We want to find the pressure at which W3MoSi8 (C2/m) has a mean nearest-neighbour distance of 2.5884 Å, to within 0.0010 Å, using PBEsol in GPAW. The settings open to us are 0, 2, 4 and 8 GPa, and no runs are possible in between.

The search begins at 0 GPa, where the value is 2.5938 Å.

Our current value is too high. Physics points the way here: pressure usually brings the atoms closer together. Following that, we moved to 2 GPa and obtained 2.5886 Å. This meets the tolerance, and the search is finished.